To find the pressure at which Zr3Al3C5 (P6_3/mmc) attains a change in volume per atom of -1.105 %, within 0.100 %, we performed a series of r2SCAN calculations with VASP. Since runs are possible only at 1.5, 3, 4.5 and 6 GPa, the answer is restricted to these values.

We began at 3 GPa, where the calculation yields -1.405 %. The value is below the target, but a single point cannot reveal which way to move, so a further calculation at 1.5 GPa was performed. It gives -0.712 %. The target of -1.105 % falls between the results obtained at 1.5 GPa and 3 GPa, which are neighbours among the available settings. Neither result is within the tolerance, however, and the search therefore found no setting. The closest is 3 GPa, which gave -1.405 %, while linear interpolation puts the crossing at about 2.4 GPa.